We look for the share of In replaced by Al at which InAgSe2 (I-42d) has a density of 4.81 g/cm³, within 0.03 g/cm³. All runs use PET-OMat-S in UPET 0.3.1. At present, runs can be done only at 0, 25, 50, 75 and 100 %.

Run 1 at 75 % gives 4.99 g/cm³.

Too high. One point gives no direction, so the second run is at 100 %, giving 4.81 g/cm³. This is within tolerance of the target, so the search ends.